A crystal with an ionisation energy of 4.693 eV, to within 0.100 eV, is to be found among 10 films with (001) faces. Each candidate is calculated in turn with PBE+D3 in CP2K 2026.2. The geometries were taken from an earlier relaxation with PBE.

The following table lists the candidates together with their band gap, taken from earlier calculations.

```
candidate      crystal structure                    film  band gap (eV)
AgP2(001)                 P2_1/c                  18.1 Å          0.270
SrSnO3(001)                 Pnma                   5.8 Å          1.893
ZnAs(001)                   Pbca                   7.6 Å          0.853
SiO2(001)                      –   9 Å, O at the surface          3.508
KClO4(001)                  Pnma                   7.4 Å          5.457
Si5S2O8(001)                   –   9 Å, S at the surface          2.826
SiGeO4(001)               P2_1/c                   9.4 Å          2.488
AlPO4(001)                  P2_1                  13.5 Å          4.495
Si5Te2O8(001)                  –  9 Å, Te at the surface          1.515
Si5Se2O8(001)                  –  9 Å, Se at the surface          2.374
```

A trend known from earlier results for films with (001) faces was used: a larger band gap mostly goes with a higher ionisation energy.

Si5Se2O8(001) is calculated first. An ionisation energy of 6.434 eV is obtained. The last value lies above the target. Moving to a smaller band gap, ZnAs(001) (0.853 eV) is calculated, and 4.753 eV is obtained. The target of 4.693 eV is matched within the tolerance by this crystal, and the search was closed after two runs.